The question here is what biaxial strain in the (001) plane brings the volume per atom of HfO2 (Pca2_1) to 10.87 Å³, to within 0.02 Å³. Calculations with LDA in SIESTA answer it. For this check, the available settings are -1.5, -0.75, 0, +0.75 and +1.5 %, so the answer has to come from one of those.

First run at 0 %: 10.64 Å³. Stretching a crystal usually gives it more volume. Given that the value is too low, +0.75 % is the sensible next setting, and it gives 10.75 Å³.

A linear estimate gives about +1.57 %. The closest available setting is +1.5 %, with 10.86 Å³. Close enough to the target of 10.87 Å³. Done after three runs.